Searching crystals of space group Pnma for a target mean nearest-neighbour distance

The question here is which of 11 crystals of space group Pnma has a mean nearest-neighbour distance of 2.32 Å, within 0.04 Å. We calculate the mean nearest-neighbour distance one candidate at a time, with PBEsol in the unnamed plane-wave code. To guide the choice, here is the known mean atomic mass of each candidate.

| candidate | mean atomic mass (u) |
|---|---|
| CaF2 | 26.02 |
| TeO3 | 43.90 |
| VO2 | 27.65 |
| TiSi | 37.98 |
| NiSi | 43.39 |
| SO3 | 20.01 |
| NiGe | 65.66 |
| PbBr2 | 122.34 |
| PbF2 | 81.73 |
| PbI2 | 153.67 |
| SrSnO3 | 50.87 |

Among crystals of space group Pnma, a higher mean atomic mass has mostly gone with a larger mean nearest-neighbour distance in earlier results, and the search uses this to choose candidates.

1. First up is NiSi. The calculation gives a mean nearest-neighbour distance of 2.26 Å.
2. Since we fell short, the next choice is SrSnO3, with a higher mean atomic mass of 50.87 u. Its result is 2.15 Å.
3. The rule of thumb did not hold for SrSnO3, whose result moved away from the target. So mean atomic mass alone does not decide it. We need to go up, so we try PbF2, whose mean atomic mass of 81.73 u is higher. The calculation gives 2.42 Å.
4. The last two results, joined by a straight line, point to a mean atomic mass near 70.30 u. Running NiGe, whose mean atomic mass of 65.66 u is the nearest among those left, gives 2.32 Å.

That matches 2.32 Å within the tolerance, so this crystal is the one, found after four runs.